For LiAg7 (Fm-3m), which strain along [110] under uniaxial stress gives a volume per atom of 15.844 Å³, to within 0.008 Å³? Calculations with LDA, run in VASP, will tell us. Calculations are possible at -1.6, -0.8, 0, +0.8 and +1.6 %, but not at any setting in between.

We start at +0.8 %, which gives 15.804 Å³.

Our value is too low. It is known that stretching a crystal usually gives it more volume, so the search continues with +1.6 %. This gives 15.843 Å³.

As this falls within the tolerance, we stop the search, having made two runs in total.